This section looks for the thickness of a film with (110) faces that gives TiRu2Si (Heusler) a density of states near the Fermi level of 0.32 states/eV per atom, within 0.01 states/eV per atom. All runs use HSE06 in the unnamed code. A prior relaxation with r2SCAN provided the structures for these calculations. Calculations are available only at 6.3, 10.5, 14.7 and 18.9 Å.

The search starts at 14.7 Å. The result is 0.20 states/eV per atom. The value so far is below the target. The direction of change is not yet known. A second run at 18.9 Å gives 0.16 states/eV per atom.

The value moved away from the target. So the search turns to 6.3 Å, on the other side. The value there is 0.32 states/eV per atom. The target of 0.32 states/eV per atom is reached within the tolerance. The search ends after three runs.